The question is which biaxial strain in the (0001) plane brings the minimum direct gap of W2SeS3 (P-3m1) to 1.54 eV, within 0.02 eV. It is answered with PBE+D3(BJ) in the unnamed plane-wave code. Values are available at -1.2, 0, +1.2 and +2.4 %. Other settings have no entries.

The search begins at -1.2 %, with a result of 1.86 eV. At the end setting of the first run, the value was too high. So the search can only move one way. +1.2 % comes next, with a result of 1.53 eV. This matches the target of 1.54 eV within the tolerance. The search stops after two runs. By interpolation between the runs, the value 1.54 eV lies at about +1.13 %.